**MgAu (CsCl type): density as controlled by share of Au replaced by Ag**

The question addressed here is what share of Au replaced by Ag gives MgAu (CsCl type) a density of 9.66 g/cm³, to within 0.20 g/cm³. Each step is a calculation with PBEsol, carried out in the unnamed plane-wave code. The available settings are limited to 0, 25, 50, 75 and 100 %.

A first calculation at 75 % returns 7.31 g/cm³. This is too low, and a single run does not show which direction to take, so a second run is made at 100 %. It gives 6.20 g/cm³. Drawing a straight line through the last two results puts the target near 22 %. At 25 %, the nearest setting available, the value is 9.53 g/cm³. The value is accepted, being within the tolerance, and the search ends.